# Screening crystals of space group P4/mmm by longitudinal speed of sound

Which of 11 crystals of space group P4/mmm has a longitudinal speed of sound of 8.166 km/s, within 0.080 km/s? We calculate the longitudinal speed of sound for one candidate at a time with rigid-ion Morse in LAMMPS. As a guide, here is the known mean atomic mass of every candidate.

```
candidate    mean atomic mass (u)
CaTi2ZnO6                      30
BaSrZr2O6                      50
SrCaSn2O6                      46
Ba2ZrSnO6                      58
Ba2GeSnO6                      56
Sr2SiGeO6                      37
BaSrTi2O6                      42
Sr3Ti2SnO9                     41
SrCaTi2O6                      32
Mg2ZrTiO6                      28
Ba4CaSn5O15                    57
```

Earlier results for crystals of space group P4/mmm link the two properties: a higher mean atomic mass usually means a lower longitudinal speed of sound. We use this to choose. We start with BaSrZr2O6, which gives 7.429 km/s. This lies below the target. We move to a lower mean atomic mass and pick Sr3Ti2SnO9 (41 u). It gives 7.291 km/s. Sr3Ti2SnO9 breaks the rule, since its result moved away from the target. The mean atomic mass alone does not decide. We continue. Since the value is too low, the next candidate has a lower mean atomic mass. That is CaTi2ZnO6, with 30 u. Its result is 8.352 km/s. With a straight line through the last two results, we expect the target near a mean atomic mass of 32 u. We take SrCaTi2O6 (32 u) and get 8.220 km/s. That matches the target of 8.166 km/s. The search ends here.